This search targets a Fermi velocity of 4.9 ×10⁵ m/s (within 0.2 ×10⁵ m/s) among 13 crystals of space group R-3m that contain silicon. I calculate candidates one by one with r2SCAN in GPAW 26.7.0.

I start from the volume per atom values of the candidates, known from earlier calculations and collected in the following table.

| candidate | volume per atom (Å³) |
|---|---|
| TiSiN2 | 8.579 |
| TaWSi2 | 16.282 |
| TaVSi2 | 15.720 |
| NbMoSi2 | 16.234 |
| TaMoSi2 | 16.245 |
| Si3Ge | 22.226 |
| TiVSi2 | 15.466 |
| SrSi2 | 24.977 |
| SiSn | 27.066 |
| NbVSi2 | 15.691 |
| Si3Sn | 24.895 |
| NbWSi2 | 16.302 |
| TaNbSi2 | 16.957 |

Among crystals of space group R-3m that contain silicon, a larger volume per atom has mostly gone with a higher Fermi velocity in earlier results, and I rely on this to choose among the candidates. The first candidate is NbMoSi2, for which I obtain 4.1 ×10⁵ m/s. The result falls short of the target. I therefore choose TaNbSi2, whose volume per atom is larger at 16.957 Å³, and obtain 5.2 ×10⁵ m/s. The value lies above the target, so I select TaMoSi2, with a smaller volume per atom of 16.245 Å³. I find 3.9 ×10⁵ m/s. Too low. A crystal with a larger volume per atom comes next, namely NbWSi2 at 16.302 Å³, which gives 5.0 ×10⁵ m/s. This crystal matches the target of 4.9 ×10⁵ m/s within the tolerance, so it is the one I was looking for. The search took four runs.